Which biaxial strain in the (0001) plane brings the minimum direct gap of AlN (wurtzite) to 5.74 eV, within 0.03 eV? Calculations with HSE06@PBE, carried out in GPAW 26.7.0, settle this. The calculations start from structures relaxed with another method, PBE. Calculations can be run only at the settings -1.5, -0.75, 0, +0.75 and +1.5 %.

The search starts at 0 %, where the value is 5.39 eV. The first result is too low. A second run at +0.75 % is needed to see the trend, and it gives 5.23 eV.

By a linear estimate, the target lies at about -1.64 %. The closest setting we can use is -1.5 %, which gives 5.72 eV. With this result the target is met within the tolerance. In total the search took three runs.

The complete sequence of runs is given in the table that follows. Each row corresponds to one run, in chronological order.

| strain (%) | minimum direct gap (eV) |
|---|---|
| 0 | 5.39 |
| 0.75 | 5.23 |
| -1.5 | 5.72 |